# The biaxial strain in the (100) plane at which ZrNb7 (P2/m) reaches a set mean nearest-neighbour distance

At which biaxial strain in the (100) plane does the mean nearest-neighbour distance of ZrNb7 (P2/m) come to 2.765 Å, within 0.002 Å? The search answers this with PBEsol calculations in GPAW. Calculations are available only at -2.25, -1.5, -0.75 and 0 %.

A first calculation at -0.75 % yields 2.781 Å. A result that is too high calls for a change of setting. The change is chosen because stretching a crystal usually moves its atoms apart. -2.25 % is taken next. It yields 2.750 Å. By a straight line through the last two results, the target lies at about -1.52 %. Of the available settings, -1.5 % is nearest. It yields 2.765 Å. The target of 2.765 Å is reached within the tolerance. The search ends after three runs.

The following table repeats the runs from the text. Their order matches the order in which they were made.

| strain (%) | mean nearest-neighbour distance (Å) |
|---|---|
| -0.75 | 2.781 |
| -2.25 | 2.750 |
| -1.5 | 2.765 |